To answer at which strain along [100] under uniaxial stress the volume per atom of SiGe3Sn2N8 (Pm) reaches 13.77 Å³ within 0.01 Å³, runs with PET-OMat-S in UPET are carried out. Within this work, runs are possible at 0, +1, +2 and +3 % and at no other settings.

A first run is made at 0 % and gives 13.71 Å³. It is known that stretching a crystal usually gives it more volume. With the present value too low, the next run therefore uses +2 %, which yields 13.83 Å³. The last two runs, joined by a straight line, place the target at about +1.0 %. At +1 %, the nearest setting to that, the result is 13.77 Å³. This is within the tolerance, so the search ends here.

For reference, every run discussed in this section is collected in the following table in chronological order.

```
strain (%)	volume per atom (Å³)
0	13.71
2	13.83
1	13.77
```